# Selecting from crystals that contain zinc by bulk modulus

We are given 11 crystals that contain zinc. We look for one whose bulk modulus equals 62.9 GPa to within 1.0 GPa. Each candidate is calculated separately with Stillinger-Weber in LAMMPS 22 Jul 2025. The table lists the volume per atom of each candidate. These values come from earlier calculations.

```
candidate    structure  volume per atom (Å³)
Zn12Te10SeS         P1                  27.1
Zn2Cd3HgTe6         Cm                  32.0
Zn4TeSe2S           Pm                  23.6
CdZnS2          Pmc2_1                  22.2
ZnCd2HgSe4          Cm                  26.5
Zn3Cd5SeS7         R3m                  23.2
Zn4Hg4Te5S3       P3m1                  27.1
Zn3TeS2           P3m1                  22.9
Zn6Te3SeS2       P-4m2                  24.7
Zn2Cd2HgTe5         Cm                  31.6
Zn4TeSe2S         Amm2                  23.6
```

Among crystals that contain zinc, a larger volume per atom mostly goes with a lower bulk modulus. This is known from earlier results. It helps us choose the next candidate.

1. The search begins with Zn2Cd2HgTe5, which gives 47.5 GPa.
2. Too low. Next comes Zn12Te10SeS, with a smaller volume per atom of 27.1 Å³. It yields 63.3 GPa.

This lies within the tolerance. The search therefore stops at this crystal.